The question here is which biaxial strain in the (001) plane gives Pb4TeSe2S (C2/m) an in-plane stress of -1.5 GPa, to within 0.1 GPa. Calculations with r2SCAN, run in VASP 6.6.1, are used to answer it. We can perform runs at -1.5, -0.75, +0.75 and +1.5 %, but at no other settings.

Starting at +0.75 %, the result is 0.7 GPa. Because more stretching needs more tensile stress, a result that is too high tells us which side to search next. The protocol takes -0.75 % and obtains -0.7 GPa. The last two runs, joined by a straight line, point to roughly -1.61 %. The closest setting that can be used is -1.5 %, and it yields -1.5 GPa. The result lies close enough to the target of -1.5 GPa, and the search stops after three runs.